**Finding a crystal with a target formation energy among crystals that contain magnesium**

Which of 12 crystals that contain magnesium has a formation energy of −2.103 eV/atom, within 0.080 eV/atom? We answer this by calculating the formation energy with PBE in VASP, one candidate after the other.

Earlier calculations have already provided the volume per atom of these candidates. They are listed here.

```
candidate,volume per atom (Å³)
MgSc2FeSn3 (Pnma),22.1
Mg3ZnO4 (R3m),9.8
MgSnN2 (P3m1),14.4
Mg3B2Se6 (Pnnm),22.0
MgCoO2 (Cm),12.0
MgSiO3 (Pnma),8.4
MgZn4S5 (R3m),20.7
MgGe2O5 (Cmcm),11.0
MgSc3Ag4 (Im-3m),20.0
MgSnPb4Se4S2 (P2/m),27.2
TbMg2Co9 (P6_3/mmc),13.5
Mg2Zn2Te2SeS (P4mm),22.8
```

Among crystals that contain magnesium, a larger volume per atom has mostly gone with a higher formation energy in earlier results, and the search uses this to choose the next candidate.

The search begins with MgZn4S5, whose formation energy is −0.919 eV/atom.

Too high, so we choose a smaller volume per atom. The next candidate is MgCoO2 (12.0 Å³), which gives −1.648 eV/atom.

Since the value is too high, we pick MgSiO3, whose volume per atom is smaller at 8.4 Å³. The calculation gives −2.619 eV/atom.

Fitting a straight line to the last two results places the target at a volume per atom of about 10.3 Å³. Mg3ZnO4, at 9.8 Å³, is the closest of those left, and its result is −2.309 eV/atom.

A linear estimate based on the last two results points to a volume per atom of about 10.7 Å³. The nearest candidate still available is MgGe2O5, with 11.0 Å³. It gives −1.881 eV/atom.

After five runs, the workflow stops without finding a suitable crystal. The earlier results and the search rule point to a volume per atom between 9.8 Å³ and 11.0 Å³. No candidate left to try lies in that interval, and the nearest value we obtained was −2.309 eV/atom, for Mg3ZnO4.